For Zr3HfO8 (P-4m2), the biaxial strain in the (110) plane is varied until the volume per atom comes to 11.31 Å³ within 0.02 Å³. Method: PBEsol, program: Quantum ESPRESSO. Calculations can be carried out at -0.8, 0, +0.8 and +1.6 % and at no other settings.

The first run is made at -0.8 %. Result: 10.90 Å³. Because stretching a crystal usually gives it more volume, and the value obtained so far is too low, the search was moved to 0 %. This run gave 11.04 Å³.

By a straight line through the two latest results, the target lies at about +1.54 %. The run at +1.6 %, nearest to it, gives 11.32 Å³. This meets the target of 11.31 Å³ within the tolerance. No further runs were made.

All runs described above are listed below in the order in which they were carried out.

<table>
<tr><th>strain (%)</th><th>volume per atom (Å³)</th></tr>
<tr><td>-0.8</td><td>10.90</td></tr>
<tr><td>0</td><td>11.04</td></tr>
<tr><td>1.6</td><td>11.32</td></tr>
</table>